**Matching a wanted band gap within crystals of space group Cm**

Among 11 crystals of space group Cm, find one with a band gap of 1.8 eV (tolerance 0.1 eV). Calculations: HSE06@PBE in GPAW, one candidate per run. Relaxation was done separately, with PBEsol.

Each candidate's mean atomic mass is known in advance:

```
candidate      mean atomic mass (u)
Al2GaIn2N5                     42.3
ZrHfN2O                        62.7
HfIn2SiO7                      49.8
LuGaO3                         58.5
Al2Ga3InSb6                    92.4
Al3Ga2P4N                      35.8
Cd6Te3SeS2                    100.0
Al2GaIn3As3P3                  65.5
AlGa4BAs6                      63.9
YAl2Ga2InN6                    40.1
Ge3Sn2Te4Se                   104.5
```

Among crystals of space group Cm, those with a higher mean atomic mass have mostly had a smaller band gap in earlier results. That guides which candidate to try.

The first candidate is Ge3Sn2Te4Se, with a band gap of 0.3 eV. As the value fell short of the target, Al2Ga3InSb6, whose mean atomic mass is lower at 92.4 u, was calculated next and gave 0.8 eV. By a linear estimate the target needs a mean atomic mass of about 68.2 u. I ran Al2GaIn3As3P3 (65.5 u), the nearest remaining, and got 1.8 eV. This crystal fits, so the search stops.